Calculations with SevenNet-l3i5, run in SevenNet 0.13.0, can tell us at which share of Te replaced by S the lattice parameter b of WMoTe4 (single layer) comes to 5.702 Å, within a tolerance of 0.040 Å. The calculations can only be carried out at a fixed set of settings, namely 0, 25, 50, 75 and 100 %.

We begin at 100 %, which gives 5.520 Å. The first run already used a setting at one end of the available range, and its result came out too low. That leaves only settings on one side to try, so the next run uses 50 %. It gives 5.805 Å.

Following a straight line through the latest two runs leads to roughly 68 %. At 75 %, the closest setting, the value is 5.688 Å. The target of 5.702 Å has now been reached closely enough, and the search finishes after three runs.